The question addressed here is the biaxial strain in the (10-10) plane needed for the density of ZnGaTlO4 (R3m) to reach 7.81 g/cm³ within 0.01 g/cm³. It is answered by PET-MAD-S 1.6+D3(BJ) calculations run in UPET 0.3.1. Calculations are available only at 0, +0.75, +1.5 and +2.25 %.

The initial run is made at 0 % and gives 7.90 g/cm³. So far the value is too high. It is known that stretching a crystal usually lowers its density. The next run accordingly used +1.5 % and obtained 7.80 g/cm³. This meets the target 7.81 g/cm³ within the tolerance, and no further run is needed. The runs, interpolated, suggest that exactly 7.81 g/cm³ corresponds to about +1.350 %.